Calculations with PBEsol in Quantum ESPRESSO 7.5 were used to determine the strain along [1-100] under uniaxial stress at which Sc5Al3N8 (R-3m) attains a band gap of 0.32 eV, within 0.01 eV. Only the settings -4.5, -3, -1.5 and 0 % are accessible in the present set of runs.

At 0 %, the initial calculation yields 0.36 eV. -3 % was tried next, because the first run, made at the end of the range of settings, gave a value that was too high and left candidates on one side only. It gave 0.31 eV. The result agrees with the target of 0.32 eV within the tolerance, so the search stopped here.